## Screening of crystals that contain scandium for a chosen formation energy

This search covers 13 crystals that contain scandium. It looks for a formation energy of −3.0988 eV/atom, within 0.1000 eV/atom. Each run is a PBE calculation in VASP for a single candidate.

The mean nearest-neighbour distance of each candidate is known from earlier calculations. The values are listed below.

```
candidate,structure,mean nearest-neighbour distance (Å)
ScRu2BiO6,R3,2.0962
ScAsO4,I4_1/amd,1.7940
ScCo6Ge6,P6/mmm,2.4543
La5ScO9,P3m1,2.3557
LaScB2O6,R-3,1.5702
YSc4B2N7,Cm,1.8734
KScRu2O6,Amm2,2.0384
Sc2PBr2Cl,Pmmm,2.6207
MgSc6HfO12,C2,1.9955
Sc4AlInIr2,Pmmm,2.8623
YSc9Ga2N12,C2/m,2.2100
Sc3InN4,P2_1/m,2.2497
ScSb,P6_3/mmc,2.9005
```

Among crystals that contain scandium, a larger mean nearest-neighbour distance mostly goes with a higher formation energy. Earlier results show this. The search uses it as a guide.

Run 1: YSc4B2N7. Result: −1.2268 eV/atom. Too high. The next pick is LaScB2O6, whose mean nearest-neighbour distance is smaller, at 1.5702 Å. It gives −3.0721 eV/atom. This is the crystal looked for. The search concludes.